**How the share of As replaced by Sb can be chosen to give Be2SiSnAs4 (I-4) a set density**

We now ask at which share of As replaced by Sb the density of Be2SiSnAs4 (I-4) reaches 5.104 g/cm³, to within 0.020 g/cm³, and we answer this with calculations using HSE06 in VASP 6.6.1. The only settings at which we can run the calculation are 0, 25, 50, 75 and 100 %.

The first run, at 0 %, gives 4.728 g/cm³. A value that is too low at an end of the range tells us which way to go, since settings exist on one side only. The next step is 50 %, and this run gives 5.020 g/cm³. A straight line through the last two runs reaches the target at about 64 %. The nearest available setting is 75 %, which gives 5.113 g/cm³. The result therefore lies close enough to the target of 5.104 g/cm³, and we stop after three runs.